**Finding the biaxial strain in the (001) plane that gives W2MoSi5Ge (Cm) the wanted volume per atom**

At what biaxial strain in the (001) plane does the volume per atom of W2MoSi5Ge (Cm) come to 14.3 Å³, within 0.1 Å³? This is settled by calculations with GPAW using PBE. In practice this question can only be addressed at -0.75, 0, +0.75 and +1.5 %, since these are the only settings at which runs are possible.

The search begins at 0 %, where the result is 14.0 Å³. The result so far was too low, and since stretching a crystal usually gives it more volume, the next run used +1.5 %, which gave 14.3 Å³. This value is within the tolerance of the target, so no further runs were needed, and the search was complete after two runs.